The goal is to find the strain along [1-100] under uniaxial stress that gives NaLiTa2O6 (R3) a transverse strain of 0.30 %, within 0.06 %. Calculations with MACE-MPA-0 in MACE are used for this. The set of possible settings is -3, -1.5, +1.5 and +3 %, and no others can be run.

I started at -3 %. This gives 0.67 %. So far the result is too high. Since a crystal that is stretched in one direction usually shrinks across it, the next setting should be -1.5 %. The run with -1.5 % gives 0.32 %. The result matches 0.30 % within the tolerance. So the search stops after two runs.